## Effective electron mass as a selection criterion within crystals of three elements

The aim is to find, among 15 crystals of three elements, a crystal whose effective electron mass is 0.62 mₑ to within 0.03 mₑ. The effective electron mass was computed with PBE in VASP 6.6.1, one candidate at a time.

For each candidate, the band gap is already known from earlier calculations, as listed below.

<table>
<tr><th>candidate</th><th>structure</th><th>band gap (eV)</th></tr>
<tr><td>ZrHf3O8</td><td>P-43m</td><td>4.3</td></tr>
<tr><td>LuAlSe3</td><td>C2/m</td><td>1.2</td></tr>
<tr><td>K2SeBr6</td><td>Fm-3m</td><td>1.7</td></tr>
<tr><td>Zr3N2O3</td><td>Cmcm</td><td>2.8</td></tr>
<tr><td>CsAgF2</td><td>P4/mmm</td><td>1.5</td></tr>
<tr><td>GaAl3As4</td><td>Pm</td><td>1.0</td></tr>
<tr><td>Na2HCl</td><td>P4/mbm</td><td>2.8</td></tr>
<tr><td>Mg4ZrN4</td><td>P-43m</td><td>2.4</td></tr>
<tr><td>Si3CO8</td><td>P3m1</td><td>5.0</td></tr>
<tr><td>CdAs2O6</td><td>P-31m</td><td>1.9</td></tr>
<tr><td>SiGeO4</td><td>P2</td><td>4.1</td></tr>
<tr><td>Mg4ZnSe5</td><td>I4/m</td><td>1.0</td></tr>
<tr><td>TaNbS5</td><td>Cm</td><td>0.6</td></tr>
<tr><td>Rb5AuSb2</td><td>R-3m</td><td>0.6</td></tr>
<tr><td>In6AsP5</td><td>R3</td><td>0.3</td></tr>
</table>

In earlier results for crystals of three elements, the band gap and the effective electron mass mostly rise together, so that a larger band gap goes with a larger effective electron mass. We use this to pick candidates.

A first calculation for GaAl3As4 gives 0.10 mₑ.

The value lies below the target. A crystal with a larger band gap is therefore next: SiGeO4, whose band gap is 4.1 eV. It gives 0.52 mₑ.

The linear estimate based on the last two results is a band gap of about 4.8 eV. We therefore calculated Si3CO8, whose band gap of 5.0 eV is the closest among those left, and obtained 0.60 mₑ.

The search is complete: this is the crystal being looked for.